## Target in-plane stress of InSbAsP (Pmm2) via control of biaxial strain in the (010) plane

The question is at which biaxial strain in the (010) plane the in-plane stress of InSbAsP (Pmm2) equals 1.074 GPa, to within 0.100 GPa. It is answered by PBEsol calculations carried out in VASP. Runs are available only at the following settings: -1.5, -0.75, +0.75 and +1.5 %.

At -0.75 %, the calculated value is -0.835 GPa.

The current result is too low. It is known that more stretching needs more tensile stress. Accordingly, +0.75 % is chosen next. Result: 0.579 GPa.

From a linear estimate the target lies at about +1.28 %. At +1.5 %, the nearest available setting, the value is 1.042 GPa.

This meets the target within the tolerance, which concludes the search.